Among 14 crystals that contain germanium, one is sought whose mean nearest-neighbour distance is 1.9516 Å, within 0.0300 Å. Each candidate is calculated in turn, using r2SCAN in the unnamed plane-wave code.

The following table gives the mean atomic mass of every candidate. This property is known in advance.

| candidate | mean atomic mass (u) |
|---|---|
| Si2Ge3Sn (I-4m2) | 65.5 |
| V2GeO4F2 (Pnma) | 30.7 |
| Ge3Sb4 (P31c) | 100.7 |
| Pd3Pt3SiGe2 (Pm) | 119.8 |
| Zn2SiGeAs4 (I-4) | 66.4 |
| Zr2V2SiGe (P4mm) | 64.2 |
| CaGeO3 (R-3) | 32.1 |
| Ti4NiPt3Ge4 (P-43m) | 93.8 |
| Si4Ge3Sn2Pb2C5 (Pm) | 65.1 |
| HfNbGe2 (P4/mmm) | 104.2 |
| WMoSiGe3 (Amm2) | 87.6 |
| ZrTiGe (P-62m) | 70.6 |
| GeSn (Pmma) | 95.7 |
| SiGe11 (Cm) | 68.9 |

Among crystals that contain germanium, the mean atomic mass and the mean nearest-neighbour distance mostly rise together. So a higher mean atomic mass points to a larger mean nearest-neighbour distance. This guides the next choice. The search starts with SiGe11. It gives 2.4369 Å. Since this is too high, V2GeO4F2 is chosen next. Its mean atomic mass, 30.7 u, is lower. It gives 1.8425 Å. A straight line through the last two results puts the target at a mean atomic mass of about 37.7 u. Of the candidates left, CaGeO3 comes nearest, at 32.1 u. It gives 1.9614 Å. That matches the target. No further crystal needs to be checked.